### Screening crystals that contain zirconium for a target maximum zone-centre phonon frequency without LO shift

This search covers 10 crystals that contain zirconium. It seeks a maximum zone-centre phonon frequency without LO shift of 604.33 cm⁻¹ (tolerance 30.00 cm⁻¹) and calculates it with MACE-MPA-0 in MACE 0.3.16 for one candidate at a time. The candidates and their known mean atomic masses:

```
candidate    structure  mean atomic mass (u)
Zr2HfSnS8          I-4                 61.34
Zr3Al3Cu2Pd      P-62m                 65.35
Ba2ZrNbO6       P4/mmm                 55.48
Li2ZrAlBO6         R3m                 21.72
ZrRu6Si6        P6/mmm                 66.63
ZrZnB2O6           R-3                 27.42
ZrHfNbPb3O9       P3m1                 75.21
Zr2TiTa5Si4       Cmm2                103.95
Zr3HfS4O4         Cmmm                 53.70
Zr6NbGeO16          C2                 40.37
```

Guide for crystals that contain zirconium, from earlier results: a higher mean atomic mass mostly comes with a lower maximum zone-centre phonon frequency without LO shift.

For ZrZnB2O6, the first candidate, the result is 1164.63 cm⁻¹. Above the target. A higher mean atomic mass is tried with ZrRu6Si6 (66.63 u), which gives 382.24 cm⁻¹. The last two results, on a straight line, call for a mean atomic mass near 55.50 u. Ba2ZrNbO6 comes closest with 55.48 u and gives 585.62 cm⁻¹. That matches the target of 604.33 cm⁻¹, so this is the crystal sought. The search ends after three runs.